## Finding the share of Nb replaced by Ta that gives ScNb3Re2 (Imm2) a chosen density

We want the share of Nb replaced by Ta at which ScNb3Re2 (Imm2) has a density of 14.38 g/cm³. A deviation of up to 0.30 g/cm³ is acceptable. The calculations use PET-OMAD-S in UPET. Runs are available only at 0, 33.3, 66.7 and 100 %.

At 0 %, the first run yields 10.91 g/cm³. The first run used an extreme setting. Its value is too low. Only settings on one side remain. The next run uses 33.3 %. It gives 12.34 g/cm³.

The last two runs define a straight line. That line hits the target at roughly 81 %. The run at 66.7 %, the nearest setting, gives 13.69 g/cm³. The value moved toward the target but did not reach it. We continue to 100 %, which gives 15.03 g/cm³. The target of 14.38 g/cm³ is bracketed by 66.7 % and 100 %. There is no setting between these two. Neither result is within the tolerance. We report 100 % as closest, with 15.03 g/cm³. A straight line between the two results hits the target at roughly 84 %.